At what biaxial strain in the (001) plane does the volume per atom of Hg2TeS (P-4m2) come to 30.762 Å³ (within 0.020 Å³)? To find out, we ran r2SCAN calculations in VASP 6.6.1. The available settings are -1, -0.5, 0, +0.5 and +1 %, and no others can be run.

Our first run is at 0 %, with a result of 30.693 Å³. The value so far is too low. Since stretching a crystal usually gives it more volume, the next setting to try is +0.5 %, and it gives 30.773 Å³. That lands within the tolerance, so we are done after two runs. Interpolated between the runs, exactly 30.762 Å³ falls at about +0.431 %.